Which of these 9 crystals of space group P-3m1 that contain platinum has a degree of spin polarisation near the Fermi level of 76 %, within 3 %? To answer that, the candidates were calculated one at a time with PBE in VASP.

Here is the volume per atom of each candidate, taken from earlier calculations:

```
candidate  volume per atom (Å³)
MnPtTe2                   22.12
FeNi2Pt                   12.64
FePtSe2                   18.02
Fe5Pt                     12.83
Fe3Co2Pt                  12.47
CrPtSe2                   18.39
NiCu3Pt2                  13.31
Co2NiPt3                  13.58
FePt5                     15.14
```

For crystals of space group P-3m1 that contain platinum, earlier results suggest a trend: the volume per atom and the degree of spin polarisation near the Fermi level tend to move in opposite directions, so those with a larger volume per atom mostly have a lower degree of spin polarisation near the Fermi level. This guides which one to pick. For the first run I took FePt5, and the result is 2 %. This is less than the target, which points toward a smaller volume per atom. Fe3Co2Pt, with 12.47 Å³, gives 74 %. This is close enough to the target of 76 %, so the search ends here, after two runs.